### The band gap of InN (wurtzite) as a function of share of In replaced by Al, with a search for a target value

For InN (wurtzite), I want the share of In replaced by Al that puts the band gap at 2.90 eV, within 0.20 eV. The runs use PBE in Quantum ESPRESSO 7.5. My calculations cover 0, 33.3, 50, 83.3 and 100 % and nothing else.

Starting at 0 %, I get 0.00 eV. The first run uses the setting at one end of the range and gives a value that is too low. Only settings on one side remain, so 33.3 % comes next. It gives 0.87 eV. The last step helped but not enough, so I go on to 50 %, which gives 1.40 eV. The last two runs, joined by a straight line, point to about 97 %. I take 100 % as the nearest setting and obtain 4.01 eV. A straight line through the last two runs reaches the target at about 79 %. The nearest available setting is 83.3 %, which gives 2.90 eV. That is close enough to the target of 2.90 eV, and the search ends here.